### On the biaxial strain in the (010) plane required for a target volume per atom in Zn2SeS (Pmn2_1)

Calculations with PBE+D3(BJ) in VASP 6.6.1 serve to establish the biaxial strain in the (010) plane at which Zn2SeS (Pmn2_1) attains a volume per atom of 21.25 Å³, within 0.03 Å³. The available runs are restricted to the settings -0.8, 0, +0.8 and +1.6 %.

Starting at 0 %, the calculation returns 21.04 Å³. As the current value is too low and stretching a crystal usually gives it more volume, the search moves to +1.6 %. The result there is 21.44 Å³. From the last two runs, a linear estimate puts the target at approximately +0.84 %. The next run is therefore at +0.8 %, the nearest setting available, and gives 21.24 Å³. With this result the target of 21.25 Å³ is met within the tolerance, and the search ends.

A record of all runs, in the sequence performed, is given in the table below.

| strain (%) | volume per atom (Å³) |
|---|---|
| 0 | 21.04 |
| 1.6 | 21.44 |
| 0.8 | 21.24 |